The question for this entry: at which pressure does the density of Lu2Ge2O5 (P-3m1) reach 7.5 g/cm³, within 0.1 g/cm³? We answer it with PBE calculations in the unnamed code. The setup allows runs at 0, 3, 6, 9 and 12 GPa and at nothing in between.

Starting point: 0 GPa, which gives 6.7 g/cm³. The value so far is too low. Since pressure raises the density, the next setting to try is 6 GPa, which gives 7.8 g/cm³.

From the last two runs, a straight line predicts the target at roughly 4.4 GPa. The nearest setting on offer is 3 GPa. It yields 7.6 g/cm³. This is within the tolerance, and the search is complete after three runs.